**Finding a crystal with a set effective electron mass among crystals of four elements**

The task was to find, among 9 crystals of four elements, one whose effective electron mass was 0.23 mₑ within 0.01 mₑ. Candidates were calculated one at a time with PW91 in PySCF. All structures had first been relaxed with PBEsol. Each candidate's minimum direct gap, taken from earlier calculations, is given in the table.

| candidate | structure | minimum direct gap (eV) |
|---|---|---|
| ZnCdSi2O6 | R3 | 3.21 |
| ZnCdGe2O6 | R3 | 2.05 |
| Tl2SnPbI6 | P4/mmm | 0.48 |
| AlIn2SbP2 | Imm2 | 0.32 |
| CdSiCS | P3m1 | 0.88 |
| ScAl2GaN4 | P-42m | 3.41 |
| GePbSeS | Pmc2_1 | 0.93 |
| YAl2GaN4 | P-42m | 2.57 |
| Cs2SnPbI6 | P4/mmm | 0.61 |

Earlier results for crystals of four elements showed that those with a larger minimum direct gap mostly had a larger effective electron mass, and this guided the choice.

First, ScAl2GaN4 was calculated and gave 0.31 mₑ.

Since the result was too high, we chose YAl2GaN4, with a smaller minimum direct gap of 2.57 eV. It gave 0.24 mₑ.

This was the crystal the search had been looking for, found after two runs.